The question was which of these 9 crystals of space group Imm2 has a maximum zone-centre phonon frequency without LO shift of 389.9 cm⁻¹, give or take 20.0 cm⁻¹. I ran the candidates one by one with PBEsol in the unnamed plane-wave code.

Here is the volume per atom of each candidate from earlier calculations.

| candidate | volume per atom (Å³) |
|---|---|
| Cd4HgS5 | 24.83 |
| Ga3SbAsP | 23.59 |
| ZnCdHgSe3 | 26.30 |
| Ga5SbAs2P2 | 22.67 |
| Ge3Sn3N8 | 11.61 |
| CdWPb2O6 | 14.70 |
| ZrHf2CN2 | 11.84 |
| Mg2Zn2CdS5 | 21.55 |
| AlGa4Bi5 | 31.80 |

For crystals of space group Imm2, earlier results show a clear trend. A larger volume per atom usually means a lower maximum zone-centre phonon frequency without LO shift. So I picked candidates with that in mind.

The first run was for ZnCdHgSe3. It gave a maximum zone-centre phonon frequency without LO shift of 201.5 cm⁻¹.

That falls short. A crystal with a smaller volume per atom should help, so I ran Mg2Zn2CdS5, whose volume per atom is 21.55 Å³. It gave 390.6 cm⁻¹.

This one fits, so I stopped here.